At which biaxial strain in the (001) plane does the mean nearest-neighbour distance of HfO2 (P4_2/nmc) reach 2.0727 Å, within 0.0020 Å? We answer this with PBEsol calculations in VASP 6.6.1. Only the settings 0, +1.5, +3 and +4.5 % are available for runs.

The search begins at 0 %, with a result of 2.0575 Å. The current result is too low, and stretching a crystal usually moves its atoms apart. The next run therefore uses +3 % and yields 2.0854 Å. A straight line through the two latest results meets the target near +1.6 %, so the next run uses +1.5 % and returns 2.0716 Å. That is within the tolerance, which ends the search after three runs.